We look for the shear strain between [001] and [010] that gives GeO2 (Pbcn) a minimum optical phonon frequency of 186 cm⁻¹, within 1 cm⁻¹, using PET-OMAD-S calculations in UPET. For this exercise, the available settings are limited to 0, +1.8, +3.6 and +5.4 %.

Starting at +5.4 %, the result is 173 cm⁻¹. Since the starting setting was an extreme one and its result came out too low, the search can only move in one direction. Trying +1.8 % gives 186 cm⁻¹. The target of 186 cm⁻¹ is now met within the tolerance, and the search is complete.